This page tracks a search through 10 crystals that contain vanadium for an effective hole mass of 2.231 mₑ within 0.080 mₑ, with each candidate calculated separately in VASP at the r2SCAN level. For each candidate, the minimum direct gap is known from earlier work, and the table below summarises it.

| candidate | minimum direct gap (eV) |
|---|---|
| YVS4 (I4_1/amd) | 1.0 |
| VBO4 (I-4) | 3.3 |
| Cs2SrV4O12 (P4/mmm) | 3.0 |
| Rb2LiVS4 (Fddd) | 1.9 |
| Nb2VSbO10 (Pm) | 1.4 |
| Na3VSe4 (I-43m) | 0.9 |
| LuVSe4 (I4_1/amd) | 0.6 |
| VAgO3 (Fd-3m) | 1.3 |
| YVSe4 (I4_1/amd) | 0.7 |
| VPb2Se2ClO8 (P2_1) | 1.6 |

Among crystals that contain vanadium, a larger minimum direct gap has mostly gone together with a larger effective hole mass in earlier results. We use this to choose the next candidate. The first candidate is Cs2SrV4O12, and its effective hole mass comes out as 2.829 mₑ. That is too high, so a crystal with a smaller minimum direct gap is next: VPb2Se2ClO8, whose minimum direct gap is 1.6 eV. It gives 3.638 mₑ. The value for VPb2Se2ClO8 moved against the expected direction, so the minimum direct gap is not all that counts here. We proceed with the remaining candidates. Because the result is too high, we choose LuVSe4 next, whose minimum direct gap of 0.6 eV is smaller. Its value is 0.899 mₑ. A straight line through the last two results puts the target at a minimum direct gap of about 1.1 eV. Of the remaining candidates, YVS4 comes nearest with 1.0 eV, and it gives 1.165 mₑ. Below target. The next choice is Nb2VSbO10, with a larger minimum direct gap of 1.4 eV. Its result is 2.182 mₑ. With this result the search is complete, as this crystal is the one we set out to find.